Which of the crystals that contain gallium has the formation energy we want

We have 9 crystals that contain gallium and want one whose formation energy is -2.345 eV/atom, give or take 0.090 eV/atom. We calculate the formation energy for one candidate after another with revPBE in GPAW.

The table below collects the mean nearest-neighbour distance of each candidate, as earlier calculations give it.

| candidate | mean nearest-neighbour distance (Å) |
|---|---|
| Ga3As2P (P3m1) | 2.4664 |
| ScGaIn2O6 (R3) | 2.0663 |
| Y3GaC (Pm-3m) | 2.6452 |
| Al3GaSb2As2 (Cmm2) | 2.5749 |
| Li2Ga (P6_3/mmc) | 2.6984 |
| GaInN2 (R-3m) | 2.2272 |
| LuAl2GaO6 (R3) | 1.9557 |
| GaFe3 (Cu3Au type) | 2.6118 |
| Al3GaP4 (P-43m) | 2.3997 |

We lean on a trend from earlier results. In crystals that contain gallium, the ones with a larger mean nearest-neighbour distance mostly show a higher formation energy, and that tells us where to look.

1. Our first calculation, for GaFe3, gives a formation energy of -0.131 eV/atom.
2. The result is above the target, so we go for a smaller mean nearest-neighbour distance. With LuAl2GaO6, at 1.9557 Å, we get -2.567 eV/atom.
3. A straight line through the last two results puts the target at a mean nearest-neighbour distance of about 2.0155 Å. Of the crystals left, ScGaIn2O6 comes nearest, at 2.0663 Å, and gives -1.924 eV/atom.

So here is where the search ends. The results so far and the rule we follow put the mean nearest-neighbour distance we want between 1.9557 Å and 2.0663 Å, but none of the untried candidates falls in that window. The closest we get is LuAl2GaO6's, at -2.567 eV/atom.